**Which strain along [111] under uniaxial stress gives SiO2 (Fd-3m) the uniaxial stress I wanted**

I searched for the strain along [111] under uniaxial stress at which the uniaxial stress of SiO2 (Fd-3m) comes to −4.164 GPa, with a tolerance of 0.500 GPa, running non-SCC DFTB in DFTB+. Runs are only possible at -2.4, -1.2, +1.2 and +2.4 %, so I'll stick to those.

My first run was at +1.2 %, which gives 2.552 GPa.

At this point the value is too high. Since more stretching needs more tensile stress, I moved to −1.2 %, which gave −2.539 GPa.

A straight line through the last two runs reaches the target at about −2.0 %. The nearest setting I can use is −2.4 %, which gives −5.077 GPa.

Between the neighbouring settings −2.4 % and −1.2 %, the result crosses −4.164 GPa, yet both miss the tolerance. The best I have is −2.4 %, at −5.077 GPa. If you draw a straight line between the two, it reaches −4.164 GPa at about −2.0 %.